### Matching a required transverse speed of sound within crystals of space group P2/m

Among 12 crystals of space group P2/m, a crystal with a transverse speed of sound of 3.606 km/s (tolerance 0.070 km/s) is sought. Candidates are calculated one after the other with PET-OMat-S using UPET.

In the following table, the volume per atom known from earlier calculations is shown for each candidate.

| candidate | volume per atom (Å³) |
|---|---|
| Sc4FeCo3Rh4 | 15.237 |
| CuAu3Sn4 | 22.791 |
| FeNiPd2 | 12.990 |
| CoCu2Ag | 13.170 |
| BaCaMg4Sb4 | 31.092 |
| Ge4Te2SeS | 24.246 |
| NaCrMoS4 | 20.257 |
| SrCaMg4Sb4 | 29.849 |
| TiTaAg2 | 17.500 |
| CoNiW2Si8 | 14.421 |
| FeNiPt2 | 13.782 |
| ZrHfTi2N4 | 10.811 |

For crystals of space group P2/m, a lower transverse speed of sound has mostly been found together with a larger volume per atom in earlier results, and candidates are chosen on this basis.

A first calculation is made for NaCrMoS4, giving 2.306 km/s. Since the result is too low, a smaller volume per atom is required. The candidate ZrHfTi2N4 (10.811 Å³) gives 4.188 km/s. A straight line through the last two results puts the target at a volume per atom of about 13.732 Å³. Of the remaining candidates, FeNiPt2 comes nearest (13.782 Å³) and gives 2.468 km/s. A straight line through the last two results puts the target at a volume per atom of about 11.816 Å³. Of the candidates left, FeNiPd2 comes nearest, at 12.990 Å³. It gives 2.944 km/s. On the basis of the results obtained and the rule by which the search was guided, the wanted crystal is expected to have a volume per atom between 10.811 Å³ and 12.990 Å³. No untried candidate falls within this range, and the search is therefore closed without a match. The closest result, 4.188 km/s, was obtained for ZrHfTi2N4.